A prescribed lattice parameter c for GeTe (R3m) and the share of Te replaced by Se required to reach it

The aim is to find the share of Te replaced by Se that brings the lattice parameter c of GeTe (R3m) to 10.45 Å, within 0.02 Å. This is done by a sequence of calculations with LDA in CP2K. The settings open to calculation are restricted to 0, 25, 50, 75 and 100 %.

A value of 10.25 Å results from the first run, at 50 %.

The result lies below the target, and one run does not indicate the direction of change. A second run is therefore made at 0 %, giving 10.52 Å.

The target lies between the results at 0 % and 50 %, so the next run is made at 25 %, between the two. It gives 10.40 Å.

Although the results for the neighbouring settings 0 % and 25 % lie on either side of the target of 10.45 Å, both fall outside the tolerance. The best available result is therefore that for 25 %, namely 10.40 Å. If the result is assumed to vary linearly between 0 % and 25 %, the target corresponds to about 15 %.